The task is to find, among 12 crystals with the Heusler structure, a crystal with a minimum optical phonon frequency of 136.75 cm⁻¹, give or take 4.00 cm⁻¹. We compute the candidates one by one with PBE in VASP.

Earlier calculations provide the following values of volume per atom for the candidates.

```
candidate  volume per atom (Å³)
VCo2Pb                     14.4
MnNi2P                     11.5
TaCo2Ag                    13.7
Zr2HfGa                    20.5
MgCd2Ag                    20.2
AlFe2Mo                    12.5
Al2AgPd                    15.4
TiAl2Pt                    15.2
MgFeCo2                    12.3
Ga2AuPd                    16.2
AgAuHg2                    20.4
TiGa2Ag                    16.8
```

For crystals with the Heusler structure, those with a larger volume per atom mostly have a lower minimum optical phonon frequency. We use this to choose the next candidate. The first candidate is AgAuHg2. Its minimum optical phonon frequency comes out as 62.48 cm⁻¹. Since the result is too low, the next candidate has a smaller volume per atom: VCo2Pb, at 14.4 Å³, giving 168.15 cm⁻¹. From the last two results, a straight line gives about 16.2 Å³ for the volume per atom. We take Ga2AuPd (16.2 Å³) and get 79.27 cm⁻¹. A straight line through the last two results puts the target at a volume per atom of about 15.0 Å³. Of the remaining crystals, TiAl2Pt comes nearest (15.2 Å³). It gives 135.65 cm⁻¹. That is the crystal we were after. The search ends.